**Picking a crystal with a given volume per atom from crystals that contain sulfur**

The question here is which of 10 crystals that contain sulfur has a volume per atom of 11.5 Å³, within 0.6 Å³. We calculate the volume per atom for one candidate at a time with r2SCAN in the unnamed plane-wave code.

We already have the mean atomic mass for each candidate, so we list it here:

```
candidate,structure,mean atomic mass (u)
FeSO4F,C2/c,24.4
ZnCd8Hg3Se10S2,P1,100.8
TlAgS,Pnma,114.8
Zn4CdSe2S3,R3m,62.8
Ag2HgSnTe3S,Cc,118.7
Ta2SeSN2,P4mm,83.5
Zr3HfS8,Pmmm,59.1
MgZn4S5,Imm2,44.6
Al2W2S7O,Imm2,55.2
CdAg2SiS4,I-42m,60.6
```

Among crystals that contain sulfur, a higher mean atomic mass has mostly gone together with a larger volume per atom in earlier results, which helps guide the choice here.

1. First up is Zn4CdSe2S3, with a volume per atom of 21.9 Å³.
2. Too high, so the next candidate should have a lower mean atomic mass. We take FeSO4F (24.4 u) and get 11.9 Å³.

The result falls inside the tolerance, so this crystal is the one we were after.